## Finding the share of Y replaced by Zr that sets the transverse speed of sound of YB2 (P6/mmm)

We look for the share of Y replaced by Zr at which YB2 (P6/mmm) has a transverse speed of sound of 6.25 km/s. A deviation of up to 0.03 km/s is accepted. Each run is a PBEsol calculation with VASP 6.6.1. Only the settings 0, 25, 50, 75 and 100 % are available for runs.

We start at 25 %. The result is 5.70 km/s.
The result lies below the target. A second run at 0 % should show the direction. It gives 5.57 km/s.
The last change made things worse. We turn around and run 75 %, which gives 6.16 km/s.
Not far enough yet. Continuing in the same direction, we try 100 %. This gives 6.25 km/s.
This matches 6.25 km/s within the tolerance. No further runs are needed.